### Finding the biaxial strain in the (001) plane that gives BaSr2Sn3O9 (P4/mmm) a chosen in-plane stress

Calculations with MACE-MPA-0 in MACE are used to find the biaxial strain in the (001) plane at which BaSr2Sn3O9 (P4/mmm) has an in-plane stress of 7.362 GPa. A deviation of up to 0.900 GPa is accepted. The available settings are -3, -1.5, +1.5 and +3 %, and no others can be run.

Starting at +1.5 %, the calculation gives 4.103 GPa. So far the result is too low. It is known that more stretching needs more tensile stress. This points to +3 % as the next setting, which gives 7.547 GPa.

This is within the tolerance, and the search ends after two runs. If one interpolates between the runs, exactly 7.362 GPa falls at about +2.92 %.